# Search over the biaxial strain in the (10-10) plane for a specified density in TaVC2 (R-3m)

Target: a density of 10.135 g/cm³ for TaVC2 (R-3m), within 0.020 g/cm³. The setting varied is biaxial strain in the (10-10) plane, and each run is carried out with PBE in GPAW. The workflow supports runs at the following settings only: 0, +1, +2 and +3 %.

The first run, at +3 %, gives 9.981 g/cm³.

At this point the result is too low. It is known that stretching a crystal usually lowers its density, so the search moves to +2 %, obtaining 10.122 g/cm³. This lies within the tolerance, so the search ends.